Looking for the right effective hole mass among crystals that contain indium

We're looking among 12 crystals that contain indium for one with an effective hole mass of 0.970 mₑ, to within 0.070 mₑ. We work through them one by one, using PBE+D3(BJ) in SIESTA 5.4.2. All structures had already been relaxed with PBEsol before these calculations.

The table below collects the minimum direct gap of the candidates, as found in earlier calculations.

| candidate | structure | minimum direct gap (eV) |
|---|---|---|
| Al2GaIn2N5 | R3m | 0.9 |
| Ga3InN4 | P3m1 | 0.8 |
| Al2GaIn2As5 | R3m | 0.4 |
| Cs2RbInF6 | Fm-3m | 5.7 |
| Al2GaInSe6 | Pm | 0.9 |
| Al2GaInS6 | Pm | 1.5 |
| In2AsP | I-42d | 0.3 |
| AlIn2AsP2 | I-4m2 | 1.1 |
| InAuS3 | C2/c | 0.5 |
| Al3InO6 | R3 | 3.8 |
| InGaZnO4 | R3m | 1.4 |
| GaIn4AsP4 | Cm | 0.6 |

In crystals that contain indium, the trend from earlier results is that the effective hole mass is mostly larger where the minimum direct gap is larger. We'll let that guide the choice. First up is Al2GaIn2As5: 0.104 mₑ. Too low. Next is Al2GaInS6, whose minimum direct gap is larger at 1.5 eV, and it gives 0.963 mₑ. This one meets the target of 0.970 mₑ within the tolerance, which makes it the crystal we were after.